### Searching crystals that contain germanium for a target maximum zone-centre phonon frequency without LO shift

We search among 12 crystals that contain germanium for one with a maximum zone-centre phonon frequency without LO shift of 260.93 cm⁻¹ within 30.00 cm⁻¹, computing one candidate at a time with PET-MAD-S 1.6 in UPET 0.3.1.

Earlier calculations give the mean nearest-neighbour distance for every candidate, as the following table shows.

| candidate | structure | mean nearest-neighbour distance (Å) |
|---|---|---|
| Ge5SnTeSe5 | P3m1 | 2.70 |
| CdGeB4 | Pmmm | 2.06 |
| Si3GeSn2 | Imm2 | 2.50 |
| VWSi3Ge | Cm | 2.57 |
| La2MoGeN4 | P-6m2 | 2.35 |
| GePb3 | P-4m2 | 2.83 |
| CdGeN2 | R3m | 1.92 |
| HfTiGe2 | Cmmm | 2.64 |
| HfSi2Ge3N8 | Pm | 1.79 |
| HfSiGe2O8 | Immm | 1.85 |
| NbW2Si5Ge | I4mm | 2.62 |
| Ge9Sn | Imm2 | 2.48 |

Among crystals that contain germanium, a larger mean nearest-neighbour distance has mostly gone together with a lower maximum zone-centre phonon frequency without LO shift in earlier results, and the search makes use of this.

1. For CdGeB4, the first candidate, we obtain a maximum zone-centre phonon frequency without LO shift of 743.82 cm⁻¹.
2. The result lies above the target. We move to a larger mean nearest-neighbour distance and choose HfTiGe2 (2.64 Å), which yields 266.07 cm⁻¹.

This crystal matches the target of 260.93 cm⁻¹, and the search stops after two runs.